Control of the mean nearest-neighbour distance of NiCu2Ag3Sn2 (Pmm2) by biaxial strain in the (010) plane

PET-OMat-S calculations with UPET locate the biaxial strain in the (010) plane giving NiCu2Ag3Sn2 (Pmm2) a mean nearest-neighbour distance of 2.733 Å (tolerance 0.001 Å). The accessible settings are restricted to -1.5, -1, -0.5 and 0 %.

At -0.5 %, the result is 2.728 Å. The value is too low. Since stretching a crystal usually moves its atoms apart, the next setting is 0 %, which gives 2.733 Å. This is within tolerance of the target, and no further runs are needed.